Finding the share of Zn replaced by Mg that gives ZnSe (wurtzite) a target volume per atom

For ZnSe (wurtzite), the share of Zn replaced by Mg is sought at which the volume per atom comes to 23.40 Å³ (within 0.20 Å³). Calculations with PBEsol in VASP were used for this. It should be kept in mind that calculations are possible at 0, 25, 50, 75 and 100 % and at no other settings.

A first calculation was made at 50 %, giving 24.25 Å³. As the result is too high and the direction is not yet clear from one point, 0 % was tried as well. This gives 22.42 Å³. From a straight line through the two most recent results, the target should be met near 27 %. The run was made at 25 %, the nearest possible setting, giving 23.33 Å³. The target of 23.40 Å³ is thus met within tolerance, and the search stops here.